### Finding a target mean nearest-neighbour distance among crystals of space group C2/m

Using SevenNet-l3i5 in SevenNet, we calculate the mean nearest-neighbour distance of 13 crystals of space group C2/m one by one until one reaches 1.8207 Å, within 0.0300 Å.

The table below lists each candidate with its mean atomic mass, which is known in advance.

```
candidate,mean atomic mass (u)
V2H,34.3
Li4NbCu3O8,27.5
LaAlO3,42.8
Zr3HfN4,63.5
Sc3In2N5,43.5
SrAl2Ga2,56.2
Ti2WMoC4,52.9
KCr2FeO8,27.2
Sc2InN3,41.1
Ni3Sn4,93.0
Ti2TaNb2N5,53.3
HfTi2C3,51.7
Nb2S5,49.4
```

Within crystals of space group C2/m, the mean nearest-neighbour distance has mostly been larger where the mean atomic mass is higher, according to earlier results. This rule, limited to crystals of space group C2/m, steers the choice of candidates. The first calculation, for LaAlO3, gives a mean nearest-neighbour distance of 1.9685 Å. The value is too high. A lower mean atomic mass should help, so V2H (34.3 u) is next. Its result is 1.8060 Å. This is close enough to 1.8207 Å, so this crystal is the answer to the search.